Matching a set static permittivity among crystals of space group R-3m

Which of 12 crystals of space group R-3m has a static permittivity of 16.40, within 0.80? The static permittivity is calculated with PBE in VASP, one candidate at a time.

The band gap of each candidate, known from earlier calculations:

```
candidate  band gap (eV)
YAlN2              0.723
B6P                2.482
B6Sb               1.966
KYF4               7.112
B6As               2.636
Sr2BrN             1.828
MgCdS2             1.375
K2ZrB2O6           3.525
RbLaCl4            4.038
MgSiN2             4.169
Sr2NF              1.468
ZrSi5N8            1.592
```

The choice is guided by earlier results for crystals of space group R-3m: where the band gap is larger, the static permittivity is mostly lower.

Calculated first, Sr2NF has a static permittivity of 25.51. That is too high, so a crystal with a larger band gap is next: K2ZrB2O6, at 3.525 eV. It gives 10.11. The last two results, on a straight line, call for a band gap near 2.685 eV. B6As comes closest with 2.636 eV and gives 8.09. B6As goes the wrong way despite its band gap. Other factors count too, and the search continues. To bring the value up, ZrSi5N8 follows, whose band gap of 1.592 eV is smaller. Result: 27.22. A linear estimate gives a band gap of about 2.182 eV. The closest remaining candidate is B6Sb, at 1.966 eV, with 9.31. That is too low, so a crystal with a smaller band gap is next: Sr2BrN, at 1.828 eV. It gives 15.78. The match to 16.40 identifies this crystal as the one sought. Six runs were made in all.